Which of 9 crystals of four elements has a band gap of 2.15 eV, to within 0.09 eV? We calculate the band gap for one candidate at a time, using PBEsol in CP2K 2026.2. Before these calculations, the crystal structures were relaxed with a different method, r2SCAN. We can make use of the mean atomic mass, which is known for every candidate and given in this table.

```
candidate	structure	mean atomic mass (u)
BaCu4Pb3Te8	I4mm	127.1
Ba3AlPO7	P6_3mc	48.5
Al4NiPt2Ir	Cmmm	93.6
Sr2ScTaO6	P4/mmm	49.7
BaCdSbF	P4/nmm	97.6
TiNbCN	C2/m	41.7
ScGa2InO6	Imm2	39.5
TiAl2PbO6	I-42m	40.5
HfSiGe2O8	Cmmm	40.0
```

Earlier results for crystals of four elements show that those with a higher mean atomic mass mostly have a smaller band gap. We use this to guide our choice. Our first calculation is for BaCu4Pb3Te8, and it gives 0.00 eV. That is too low, so we pick a crystal with a lower mean atomic mass: Sr2ScTaO6, whose mean atomic mass is 49.7 u. It gives 1.36 eV. We are below the target, so we go to ScGa2InO6, whose mean atomic mass is lower at 39.5 u. This gives 2.22 eV. This is within the tolerance, so this crystal is the one we were looking for.